Calculations with PET-OMat-S in UPET are used to find which of 13 crystals of space group Pmm2 has a mean nearest-neighbour distance of 2.55 Å to within 0.02 Å, treating one candidate at a time. Values of mean atomic mass, already available for each candidate, are as follows.

| candidate | mean atomic mass (u) |
|---|---|
| ZrTaSiGe | 93.2 |
| MnFeCo6 | 58.0 |
| FeNi | 57.3 |
| AlGaIn2As2N2 | 63.0 |
| Zn3HgSe2S2 | 77.3 |
| TiGeSnC | 62.8 |
| Al5InAs4P2 | 50.9 |
| CuAgSnBi | 124.8 |
| Nb4AsP3 | 67.4 |
| Fe3CoNi7Pd | 62.0 |
| CoNi3PdPt3 | 115.8 |
| ZrNbSiGe | 71.2 |
| TiWN2 | 64.9 |

For crystals of space group Pmm2, the mean nearest-neighbour distance is mostly larger where the mean atomic mass is higher, according to earlier results. This relation informs the selection. The first crystal taken up is ZrNbSiGe, and its mean nearest-neighbour distance is found to be 2.68 Å. To bring the result down, a candidate with a lower mean atomic mass is needed. The next calculation is for FeNi, with a mean atomic mass of 57.3 u, and gives 2.49 Å. A linear estimate through the last two points indicates a mean atomic mass of about 61.7 u for the target. The remaining candidate nearest to this is Fe3CoNi7Pd, at 62.0 u, which gives 2.48 Å. The value for Fe3CoNi7Pd lies further from the target than before, although the rule of thumb suggested otherwise. Factors other than the mean atomic mass therefore play a role. The search is continued. Because the result lies below the target, the choice falls on a crystal with a higher mean atomic mass, namely Nb4AsP3 (67.4 u). The calculated value is 2.56 Å. With this result inside the tolerance, the search identifies this crystal as the one sought.